**Setting the maximum zone-centre phonon frequency without LO shift of SiO2 (P3_121) through adjustment of the biaxial strain in the (0001) plane**

Using VASP 6.6.1 with PBE, a series of runs is made to locate the biaxial strain in the (0001) plane at which the maximum zone-centre phonon frequency without LO shift of SiO2 (P3_121) matches 1138.9 cm⁻¹ to within 0.4 cm⁻¹. Calculations can be run only at the following settings: -1.5, -0.75, 0, +0.75 and +1.5 %.

At 0 %, the starting point, the result is 1137.8 cm⁻¹.

Since the result falls short of the target and one run alone cannot indicate the direction, a second run at +0.75 % is made. This gives 1139.1 cm⁻¹. That lies within tolerance of the target of 1138.9 cm⁻¹, and the search stops after two runs.